# Matching a required estimated Vickers hardness across crystals of three elements

We sought to identify which of 13 crystals of three elements has an estimated Vickers hardness of 3.8 GPa, to within 0.8 GPa, by calculating the estimated Vickers hardness of one candidate at a time with r2SCAN in the unnamed plane-wave code. For reference, the previously calculated bulk modulus of each candidate is given in the table.

```
candidate         bulk modulus (GPa)
Ga5AsP4 (I-4)                   84.6
Si4GeSn (P3m1)                  78.7
GaIn5N6 (P31m)                 148.1
AlIn5N6 (P31m)                 150.7
InAlSb2 (P3m1)                  49.2
GaAlAs2 (P3m1)                  74.1
Al2AsP (Pmn2_1)                 83.0
AlGa3P4 (P-4m2)                 88.5
Si7GeC8 (P3m1)                 222.9
Si5Ge6Sn (C2)                   78.3
In5Sb2P3 (I-4m2)                56.1
Si4SnC5 (I-4m2)                206.2
Si4GeSn3 (P-43m)                67.3
```

For crystals of three elements, previous calculations indicate that those with a higher bulk modulus mostly also have a higher estimated Vickers hardness, and the next candidate was chosen on this basis.

1. The first candidate, Si5Ge6Sn, gave an estimated Vickers hardness of 8.7 GPa.
2. The result lies above the target. The next candidate, In5Sb2P3, has a lower bulk modulus (56.1 GPa) and gave 4.2 GPa.

This crystal thus satisfies the target of 3.8 GPa and concludes the search.